The question is at what share of Ta replaced by Ag the density of Ta (bcc) reaches 12.110 g/cm³, to within 0.300 g/cm³. It is answered by calculations with PBEsol in VASP 6.6.1. We can run at 0, 12.5, 50, 75 and 100 % and at no other settings.

The first run, at 50 %, gives 13.915 g/cm³. That is too high, and one run does not show which way to go, so a second run is made at 100 %. It gives 10.689 g/cm³.

On a straight line through the last two results, the target would lie at about 78 %. The nearest setting to hand is 75 %. It gives 12.215 g/cm³. This meets the target of 12.110 g/cm³ to within the tolerance, and the search ends.